A search among crystals of space group Fddd that contain oxygen for a given volume per atom

This search goes through 13 crystals of space group Fddd that contain oxygen to find one with a volume per atom of 15.7 Å³ within 0.2 Å³. The calculations use PBE+U in VASP 6.6.1, one crystal at a time.

The mean atomic mass of each candidate is already known and is listed in the following table.

```
candidate,mean atomic mass (u)
Mn2HgO4,53.49
Mn2CO4,26.55
CaCr2P2O10,24.40
Mg2VAg3O6,43.26
Mn2CdP2O10,29.61
Cr2CdP2O10,29.22
Na3Sr2VO6,32.60
Ba2Na3VO6,40.88
Cr2W2O9,47.36
GdOF,64.08
CdNi2P2O8,32.29
Na2CrO3,24.33
Cr2HgP2O8,38.04
```

In earlier results for crystals of space group Fddd that contain oxygen, crystals with a higher mean atomic mass were mostly found to have a larger volume per atom. This is taken into account when selecting the next candidate.

The first candidate is Cr2HgP2O8, and its volume per atom comes out as 12.9 Å³. To bring the value up, we go to a higher mean atomic mass. The candidate Mn2HgO4, at 53.49 u, gives 12.9 Å³. This is too low, so a crystal with a higher mean atomic mass is next: GdOF, whose mean atomic mass is 64.08 u. It gives 15.6 Å³. This is the crystal that was looked for, so the search ends here.